Which of 12 films that contain aluminium has an ionisation energy of 5.54 eV, within 0.04 eV, is settled here by calculating the candidates one after another with LDA in GPAW 26.7.0. Relaxed structures were taken from a prior step with r2SCAN. For each candidate, the band gap is already known from earlier calculations and is given in the following table.

```
candidate         crystal structure    film  band gap (eV)
AlGaSbAs(11-20)                 R3m   4.2 Å          1.524
AlAs(001)                      Pa-3  10.4 Å          1.279
Al2AsP(11-20)                   R3m   5.9 Å          0.347
ScAl2GaO6(10-10)              P-3m1  10.9 Å          2.406
AlIn2As3(010)                  Imm2  18.9 Å          0.568
Al3Ga2P5(010)                    Cm   3.9 Å          2.086
AlB3P2N2(010)                    Cm   7.6 Å          0.754
Al2InSb3(010)                  Imm2  13.3 Å          0.646
Al2Ga2AsP3(010)                  Cm   9.8 Å          0.909
AlGaAsP(11-20)                 P3m1   9.8 Å          1.374
AlIn2AsP2(010)                   Cm  10.3 Å          1.019
Al2PN(11-20)                    R3m   8.7 Å          0.717
```

Among films that contain aluminium, a larger band gap has mostly gone with a higher ionisation energy in earlier results, and the choice of candidates follows this.

1. Starting with Al3Ga2P5(010), the calculation gives 6.07 eV.
2. The result is too high, so the next candidate should have a smaller band gap: AlGaAsP(11-20), at 1.374 eV, which gives 5.52 eV.

The tolerance is satisfied, which identifies this crystal as the one the search was looking for.